Among 9 crystals of four elements, we calculate the formation energy of one candidate at a time with PBE in SIESTA, looking for one within 0.030 eV/atom of -0.369 eV/atom.

The mean atomic mass of every candidate is already known:

| candidate | structure | mean atomic mass (u) |
|---|---|---|
| ZnIn2SnO4 | P-3m1 | 59.7 |
| Ca2CrCl2O2 | I4/mmm | 33.6 |
| Al3CoNiPt | P4mm | 65.6 |
| TiTaNbRu9 | P4mm | 102.6 |
| AlGaInAs3 | Imm2 | 72.7 |
| Li4Cu3Au3Ge2 | Cm | 79.5 |
| BiSbTe2Se | Pm | 133.0 |
| K4ZnAsP | R3m | 46.8 |
| Mg2Mn4SeS5 | P3m1 | 42.3 |

Past results for crystals of four elements point the way, since a higher mean atomic mass in these crystals has mostly come with a higher formation energy.

We start with TiTaNbRu9, which comes out at -0.165 eV/atom.

The value lies above the target. A crystal with a lower mean atomic mass should help, so Li4Cu3Au3Ge2 (79.5 u) is next, giving -0.197 eV/atom.

The result is above the target, so we turn to a crystal with a lower mean atomic mass, namely AlGaInAs3 (72.7 u), which gives -0.358 eV/atom.

That settles it: this crystal is the one we were after.